### Ga2TeSe (single layer): the share of Se replaced by S required for a specified band gap

The aim was to find the share of Se replaced by S at which the band gap of Ga2TeSe (single layer) reached 0.859 eV within 0.020 eV. This was determined from LDA calculations in SIESTA 5.4.2. These calculations were performed on structures previously relaxed with PBEsol. The grid of settings comprised 0, 33.3, 66.7 and 100 % only.

The initial setting was 66.7 %, giving 1.000 eV. As the first result lay above the target and its dependence on the setting was not yet known, the next run was made at 100 %. This gave 0.865 eV. The target was met at 100 %, where the calculation gave 0.865 eV.